Using PBEsol in VASP, the transverse speed of sound of Cu (fcc) is calculated at several values of the share of Cu replaced by Al until it comes to 2.670 km/s, within 0.050 km/s. Only the following settings can be run: 0, 25, 75 and 100 %.

At 0 % the result is 2.520 km/s.

Next run: 75 %, which gives 3.135 km/s. It was chosen because the first run used a setting at one end of the range and gave too low a value, so all remaining candidates lie on one side.

Drawing a straight line through the last two points puts the target near 18 %. We run at 25 %, the closest setting, and get 2.659 km/s.

That is close enough to the target 2.670 km/s, and the search ends after three runs.